Among crystals that contain molybdenum: a crystal with a target effective electron mass

Which of 11 crystals that contain molybdenum has an effective electron mass of 1.54 mₑ, within 0.03 mₑ? This is found by calculations with PBE in the unnamed plane-wave code, one candidate at a time. Earlier work provides band gap for each candidate, as listed in the following table.

\begin{tabular}{lr}
\hline
candidate & band gap (eV) \\
\hline
CsScMo2O8 (P-3m1) & 3.62 \\
MoTeO6 (I4/m) & 0.63 \\
In2MoO6 (P4\_2/mnm) & 0.89 \\
Cs2TlMoF6 (Fm-3m) & 1.80 \\
CsYWMoO8 (P3m1) & 4.17 \\
MoTeO6 (Cmmm) & 0.74 \\
Ga2MoO6 (P4\_2/mnm) & 0.62 \\
WMoPb2O8 (I-4) & 3.02 \\
Al2MoO6 (P4\_2/mnm) & 0.86 \\
ZrHfMo2O8 (P2/m) & 0.70 \\
K3MoF6 (Fm-3m) & 1.46 \\
\hline
\end{tabular}

Earlier results for crystals that contain molybdenum show that those with a larger band gap mostly have a larger effective electron mass. This is used to guide the choice.

For K3MoF6, taken first, an effective electron mass of 0.58 mₑ is found. Too low a value is found. Next comes CsYWMoO8, whose band gap is larger, at 4.17 eV. The result is 1.54 mₑ. This crystal meets the requirement. The search is finished after two runs.